Finding a crystal with a set degree of spin polarisation near the Fermi level among crystals that contain vanadium

Runs with PBEsol in SIESTA are used to find a crystal with a degree of spin polarisation near the Fermi level of 36.63 %, within 3.00 %. There are 11 crystals that contain vanadium to choose from, and they are calculated one at a time. Before these calculations, all structures were relaxed with r2SCAN.

The table below lists the known mean atomic mass of each candidate.

| candidate | structure | mean atomic mass (u) |
|---|---|---|
| Sr2VO4 | I4/mmm | 41 |
| V2O3 | R-3c | 30 |
| Zr3V2N5 | Immm | 45 |
| VTlAgF6 | F-43m | 53 |
| VO2 | P4_2/mnm | 28 |
| VAu | P4/nmm | 124 |
| Hf3V2N5 | Immm | 71 |
| TiVO4 | I-4m2 | 27 |
| V2CoNi2Si4 | P3m1 | 43 |
| VCu3 | P6_3/mmc | 60 |
| Zr2HfVN4 | Pmm2 | 58 |

The choice of candidates is guided by earlier results. For crystals that contain vanadium, those with a higher mean atomic mass mostly have a lower degree of spin polarisation near the Fermi level.

Candidate 1 is VTlAgF6, with a degree of spin polarisation near the Fermi level of 100.00 %. The result is too high. So the search turns to a higher mean atomic mass. The choice is VAu, at 124 u. Its result is 11.98 %. Too low a value calls for a lower mean atomic mass. The next candidate is Hf3V2N5, at 71 u. The result is 35.56 %. The target of 36.63 % is reached within the tolerance. This crystal is the answer, found after three runs.